**Mean nearest-neighbour distance of AlGaIn2Sb4 (Pmm2) as a function of share of Sb replaced by As**

The question here is at which share of Sb replaced by As the mean nearest-neighbour distance of AlGaIn2Sb4 (Pmm2) reaches 2.56 Å, within 0.01 Å. We answer it with calculations using LDA in VASP 6.6.1. Calculations are available only at the following settings: 0, 25, 50, 75 and 100 %.

A first calculation at 75 % yields 2.52 Å. Too low. Since one point says nothing about the direction, we make a second run at 50 %, which gives 2.56 Å. That is close enough to the target of 2.56 Å, and the search ends after two runs.